### Finding the biaxial strain in the (001) plane at which CoB (Pnma) reaches a target volume per atom

Which biaxial strain in the (001) plane gives CoB (Pnma) a volume per atom of 7.302 Å³? We accept results within 0.010 Å³. The calculations use VASP 6.6.1 with LDA. The choice is limited to -1.6, -0.8, 0, +0.8 and +1.6 %. A run at a setting in between is not possible.

Our first calculation is at 0 %. It yields 7.363 Å³.

So far the result is too high. Because stretching a crystal usually gives it more volume, the next setting is −1.6 %. It gives 7.230 Å³.

A linear estimate puts the target at about −0.73 %. We choose the nearest setting, −0.8 %. The run gives 7.295 Å³.

The result lies within the tolerance of the target value. We stop.